### Finding the pressure that gives CO2 (Cmce) a target volume per atom

At which pressure does the volume per atom of CO2 (Cmce) come to 12.32 Å³, within 0.08 Å³? To answer this, rVV10 calculations are run in the unnamed code at several settings. Calculations are possible at 0, 0.5, 1 and 2 GPa. Settings in between these values are not covered.

The starting point is 0.5 GPa, and the result there is 13.40 Å³.

A result that is too high can be corrected with a known relation, namely that pressure lowers the volume per atom. Following it, the search continues at 2 GPa, which gives 12.33 Å³. This result is within the tolerance, so the search ends here.